**Tuning the lattice parameter c of ZrTiO4 (R-3m) through the pressure**

The aim is to find the pressure at which ZrTiO4 (R-3m) has a lattice parameter c of 33.7736 Å, to within 0.0300 Å. Each run uses rigid-ion Morse in LAMMPS. The accessible settings are limited to 0, 5, 10 and 20 GPa.

A first calculation at 20 GPa yields 33.3346 Å.

The current result is too low, and pressure usually shortens the lattice parameters. This points to 10 GPa as the next setting. The run there gives 33.6203 Å.

The last two runs, joined by a straight line, meet the target near 4.6 GPa. Of the available settings, 5 GPa is closest. It gives 33.7734 Å.

This is within the tolerance, and the search ends.